The aim is to find the pressure at which As2Se3 (C2/m) has a lattice parameter c of 9.149 Å to within 0.020 Å. Each run is an r2SCAN+D3(BJ) calculation in VASP 6.6.1. No settings other than 0, 1.5, 3 and 4.5 GPa can be run.

At 0 GPa, the first calculation yields 9.471 Å. Because pressure usually shortens the lattice parameters, a value that is too high points to 1.5 GPa as the next setting. That run gives 9.293 Å. A linear estimate from the last two points gives about 2.7 GPa. The closest setting available, 3 GPa, gives 9.162 Å. The tolerance is met, and the search concludes.